Among 9 crystals of two elements, a crystal with a band gap of 1.587 eV is sought, with a tolerance of 0.100 eV. Each candidate is calculated in turn, using mBJ in VASP 6.6.1. The crystal structures had been relaxed with r2SCAN before these calculations. The candidates and their known mean atomic masses are listed below.

```
candidate     structure  mean atomic mass (u)
SnS           rock salt                 75.38
PbSe          rock salt                143.09
SiO2           P4_12_12                 20.03
GaAs        zinc blende                 72.32
AlAs        zinc blende                 50.95
Ta2O5              Pmm2                 63.13
ZnTe        zinc blende                 96.49
Mg2Pb      antifluorite                 85.27
AlP            wurtzite                 28.98
```

For crystals of two elements, earlier results link mean atomic mass and band gap. Those with a higher mean atomic mass mostly have a smaller band gap. This relation guides the choice. Beginning with Mg2Pb, the calculated band gap is 0.200 eV. A result that is too low calls for a lower mean atomic mass. The candidate Ta2O5 has 63.13 u. It yields 3.428 eV. A straight line through the last two results puts the target at a mean atomic mass of about 75.76 u. Of the crystals left, SnS comes nearest (75.38 u) and gives 0.000 eV. Line through the last two results: mean atomic mass ≈ 69.71 u. Nearest candidate left is GaAs at 72.32 u. It gives 1.541 eV. The target was 1.587 eV, and this result lies within the tolerance. This crystal is therefore the one that was sought.